# Screening of crystals with the half-Heusler structure for a chosen value of the elastic constant C11

Among 13 crystals with the half-Heusler structure, I look for an elastic constant C11 of 116 GPa within 9 GPa. Each candidate is calculated in turn with MACE-MPA-0 in MACE 0.3.16.

For each candidate, earlier calculations provide the mean nearest-neighbour distance, which I list below.

```
candidate	mean nearest-neighbour distance (Å)
DyPtBi	2.910
AlGaAu	2.647
TiFeTe	2.516
PtGeAs	2.646
TiMoSi	2.561
RuMoSi	2.528
NbCoPb	2.638
NiPdSi	2.430
ZrCoAs	2.529
CoMoSi	2.408
TaNiSi	2.440
KCuO	2.565
CdPtPb	2.872
```

In earlier results for crystals with the half-Heusler structure, candidates with a larger mean nearest-neighbour distance mostly showed a lower elastic constant C11. I choose the next candidate accordingly.

1. The first candidate is ZrCoAs, for which I obtain 309 GPa.
2. Since the value is too high, the next candidate should have a larger mean nearest-neighbour distance. I take CdPtPb (2.872 Å), which yields 77 GPa.
3. Since the value is too low, the next candidate should have a smaller mean nearest-neighbour distance. I take AlGaAu (2.647 Å), which yields 110 GPa.

The value agrees with 116 GPa within the tolerance, so this crystal is the answer to the search.